**Finding a crystal with a chosen mean nearest-neighbour distance among crystals that contain germanium**

Calculations with r2SCAN in GPAW, one candidate at a time, are used to find which of 16 crystals that contain germanium has a mean nearest-neighbour distance of 2.650 Å, within 0.030 Å.

To guide the search, we use the mean atomic mass of each candidate, which is already available:

```
candidate              mean atomic mass (u)
SiGe (Pmna)                            50.4
Ta2SiGe3 (C2)                         101.3
Hf2SiGeTe8 (Pmmm)                     123.2
SiGe5 (Imm2)                           65.2
GeSnO4 (Cmmm)                          42.6
ScTlGe (half-Heusler)                 107.3
Os2Ge3 (P-4c2)                        119.7
SiGe5SnC5 (Pm)                         47.5
HfSiGe (Fdd2)                          93.1
Ti4Si3Ge (Fmmm)                        43.5
SiGe2Sn (Pmm2)                         73.0
Si3Ge (Fmm2)                           39.2
GeC5 (P3m1)                            22.1
Ge6SnC (P3m1)                          70.8
Zn3Ni3Ge2 (Pmm2)                       64.7
Ge2SnS3 (P4/mmm)                       60.0
```

Among crystals that contain germanium, a higher mean atomic mass mostly goes with a larger mean nearest-neighbour distance, according to earlier results. This helps us choose the next candidate.

1. We start with SiGe5SnC5. The calculation gives 1.939 Å.
2. The result is below the target. The next candidate should have a higher mean atomic mass, so we take ScTlGe (107.3 u) and obtain 2.908 Å.
3. The linear estimate from the last two results is a mean atomic mass of about 91.4 u. We take HfSiGe, whose mean atomic mass of 93.1 u is nearest, and obtain 2.668 Å.

We have found the crystal we were looking for, which ends the search.